The aim was to find the biaxial strain in the (001) plane at which Ga3AlN4 (Cm) attained a minimum direct gap of 1.845 eV within 0.020 eV. Calculations were performed with PBE in CP2K. Only the settings -1, 0, +1 and +2 % were available for the calculations.

The search began at 0 %, which gave 2.150 eV.
The result exceeded the target. Since one run could not indicate the direction, a further run followed at +1 %, which gave 2.017 eV.
A linear estimate based on the last two runs gave about +2.3 %, and the next calculation was made at the nearest setting, +2 %. It gave 1.849 eV.
The target was met at +2 %, with 1.849 eV, after three runs.

The runs were performed in the sequence given in the following table.

```json
[
  {"strain (%)": 0, "minimum direct gap (eV)": 2.150},
  {"strain (%)": 1, "minimum direct gap (eV)": 2.017},
  {"strain (%)": 2, "minimum direct gap (eV)": 1.849}
]
```